Which strain along [001] under uniaxial stress brings the transverse strain of NaBr (rock salt) to -0.16 %, within 0.03 %, was established by successive PBEsol calculations with VASP 6.6.1. Only the settings -2, -1, +1 and +2 % can be examined, as the runs are restricted to these values.

The value obtained at -2 %, the starting point, is 0.35 %. Because a crystal that is stretched in one direction usually shrinks across it, a result that is too high points to the side of the range where -1 % lies, and the run at that setting gave 0.17 %. From the last two runs, a linear estimate puts the target at roughly +0.8 %. The closest setting that can be used is +1 %, where the value is -0.16 %. That result falls within the tolerance, which brought the search to an end.